## In search of the right share of Ga replaced by Al: the volume per atom of GaP (zinc blende)

My question here is simple: what share of Ga replaced by Al brings the volume per atom of GaP (zinc blende) to 20.33 Å³, give or take 0.02 Å³? To find out, I ran PET-MAD-S 1.6 calculations in UPET. I could only run the calculations at 0, 25, 50, 75 and 100 %, so the answer has to come from those settings.

I began with 75 %, which gives 20.46 Å³. Too high, but a single run does not show which way the value moves. A second run at 100 % gives 20.53 Å³.

The linear estimate from the last two runs is about 29 %. The nearest setting I can use is 25 %, which gives 20.32 Å³. This falls within the tolerance, and I stopped there.